Exercise: at which share of Si replaced by C does the mean nearest-neighbour distance of Si (I4/mmm) reach 2.3057 Å, within 0.0400 Å? Calculations with LDA in VASP 6.6.1 answer this. Runs are possible only at 0, 25, 50, 75 and 100 %.

A first run at 25 % yields 1.9124 Å. The value is below the target, but one point gives no direction. A second run at 75 % gives 1.6405 Å. The last step went the wrong way, so the next run is at 0 %, on the other side. It gives 2.3302 Å. Close enough to 2.3057 Å, within the tolerance. Done. By interpolating between runs, the value 2.3057 Å itself falls at about 1.5 %.